### The minimum direct gap of InS (single layer) as a function of biaxial strain in its plane

My aim in this section is to find the biaxial strain in its plane at which InS (single layer) attains a minimum direct gap of 1.97 eV, to within 0.05 eV. The calculations were done with PBEsol, using VASP 6.6.1. The available data are limited to the settings 0, +1.5, +3 and +6 %.

The run at +3 %, with which I began, gives 1.49 eV.

Being below the target, this result calls for a second run to establish the direction. At 0 % I obtain 2.00 eV.

The result falls within the tolerance, and two runs were enough to reach it.